For BaTe (CsCl type), the question is which volume per atom brings the pressure to -2.4 GPa, within 0.2 GPa. This is answered by calculations with PBEsol in the unnamed plane-wave code. Runs are limited to 34.315, 35.42, 35.909 and 39.009 Å³, and no intermediate settings are available.

Starting at 35.42 Å³, we obtain 0.7 GPa.

Physically, a smaller volume means a higher pressure. As the value so far is too high, the next run was made with 39.009 Å³, which yields -2.4 GPa.

At 39.009 Å³ we obtain -2.4 GPa, which meets the target. In total, two runs were needed.